# Screening crystals of space group C2/c that contain oxygen for a chosen Young's modulus

Let us find, among 10 crystals of space group C2/c that contain oxygen, one whose Young's modulus is 156.5 GPa within 5.0 GPa. We calculate the candidates one by one with MACE-MPA-0 in MACE.

From earlier calculations we already know the formation energy of every candidate:

| candidate | formation energy (eV/atom) |
|---|---|
| Zn3Sb2O8 | -1.422 |
| HfSi2O6 | -3.203 |
| GeSnO3 | -1.623 |
| LuYSi2O7 | -3.423 |
| Na2Al3AgO6 | -2.401 |
| LaScO3 | -3.674 |
| LaBiO4 | -2.155 |
| Zr2HfO | -1.434 |
| Cs4SnO4 | -1.576 |
| YScSi2O7 | -3.346 |

To choose the next candidate, we use a trend from earlier results for crystals of space group C2/c that contain oxygen: where the formation energy is higher, the Young's modulus is mostly lower. The first candidate is Cs4SnO4. Its Young's modulus comes out as 21.4 GPa. This is too low, so a crystal with a lower formation energy is chosen next: LuYSi2O7, with a formation energy of -3.423 eV/atom. It gives 166.5 GPa. The last two results define a straight line that meets the target at a formation energy of around -3.296 eV/atom. The nearest remaining crystal is YScSi2O7 (-3.346 eV/atom), which gives 160.7 GPa. The result is close enough, so the search can stop here with this crystal.